# Selection from crystals of space group Fm-3m that contain fluorine by density

We search 8 crystals of space group Fm-3m that contain fluorine for one with a density of 5.896 g/cm³ to within 0.040 g/cm³, computing each candidate in turn with LDA in GPAW 26.7.0.

Known values of mean atomic mass for the candidates are as follows.

| candidate | mean atomic mass (u) |
|---|---|
| Cs2TlNiF6 | 64.3 |
| Cs2NaFeF6 | 45.9 |
| CsInF3 | 60.9 |
| Cs2InBiF6 | 70.4 |
| Cs2InTlF6 | 69.9 |
| Cs2TlBiF6 | 79.3 |
| Cs2NaBiF6 | 61.2 |
| Cs2RbBiF6 | 67.4 |

Guided by earlier results for crystals of space group Fm-3m that contain fluorine, in which the density is mostly higher where the mean atomic mass is higher, the search proceeds accordingly.

The search begins with Cs2NaFeF6. Its calculated density is 4.981 g/cm³. To raise the result, the search moves to a higher mean atomic mass with Cs2TlNiF6 (64.3 u), which gives 6.472 g/cm³. Linear estimation gives a mean atomic mass of about 57.2 u for the target. Among the candidates left, CsInF3 lies nearest at 60.9 u, and its result is 5.308 g/cm³. Drawing a straight line through the last two results suggests a mean atomic mass near 62.6 u. The nearest remaining candidate is Cs2NaBiF6 (61.2 u), giving 5.715 g/cm³. Outcome of the search: no match. The guiding rule and the data so far call for a mean atomic mass between 61.2 u and 64.3 u. No untried candidate lies in this window. Across four runs, the closest value, 5.715 g/cm³, was obtained for Cs2NaBiF6.